For Ti4Nb2C3N3 (Pm), the volume per atom depends on the biaxial strain in the (001) plane. The aim is a volume per atom of 10.281 Å³, within 0.020 Å³. We calculate it with SevenNet-l3i5 in SevenNet. Runs are possible at -0.8, 0, +0.8 and +1.6 %, and at no other setting.

At 0 %, the starting point, the value is 10.386 Å³. So far the result is too high. It is known that stretching a crystal usually gives it more volume. The search therefore moves to -0.8 %. The value there is 10.285 Å³. This lies within the tolerance of the target, so the search ends.